The task is to find, among 11 crystals that contain silicon, a crystal with a minimum direct gap of 2.0 eV, within 0.1 eV. Candidates are calculated one after another with PBE in Quantum ESPRESSO 7.5. For each candidate, the formation energy has already been calculated. These values are collected in the following table.

| candidate | structure | formation energy (eV/atom) |
|---|---|---|
| HfSi5N8 | R-3m | -0.85 |
| SnSiO4 | Ima2 | -1.97 |
| MgSi2SnO7 | C2 | -2.43 |
| Ca2SiO4 | I4/mmm | -2.87 |
| ZnSiN2 | R-3m | -0.31 |
| HfSiO4 | P-42_1m | -2.91 |
| SiP2O7 | P6_3/m | -2.28 |
| HfSiTe4 | Cmc2_1 | -0.42 |
| Si3Ge2O10 | C2 | -2.29 |
| LuYSi2O7 | C2/m | -3.24 |
| ZrSi2Ge3N8 | Pm | -0.54 |

Since earlier results for crystals that contain silicon show that a higher formation energy mostly comes with a smaller minimum direct gap, the candidates are chosen with this in mind. The first candidate is HfSiO4, and its minimum direct gap comes out as 3.2 eV. The result exceeds the target. The next candidate therefore has a higher formation energy: SnSiO4 (-1.97 eV/atom), which gives 2.4 eV. The value is above the target, which points to a higher formation energy. Accordingly, HfSi5N8 (formation energy -0.85 eV/atom) is calculated and gives 1.9 eV. Since this is within the tolerance, this crystal is the one that was looked for.